### SrCl2 (fluorite): reaching a set minimum direct gap by adjusting pressure

This part concerns SrCl2 (fluorite). Using LDA calculations in Elk, I search for the pressure at which its minimum direct gap is 5.111 eV, give or take 0.004 eV. The starting point was a set of structures relaxed earlier with PBEsol. My runs are restricted to 0, 1.5, 3 and 4.5 GPa.

My first calculation was at 0 GPa. The result is 5.140 eV. Since the first value, taken at one end of the available settings, was too high, the remaining candidates all lie on a single side. Next comes 3 GPa, and it gives 5.085 eV. From a straight line through the two most recent points, the target should be near 1.6 GPa. Running at 1.5 GPa, the closest available setting, gives 5.113 eV. Since this is within the tolerance, no further runs were needed.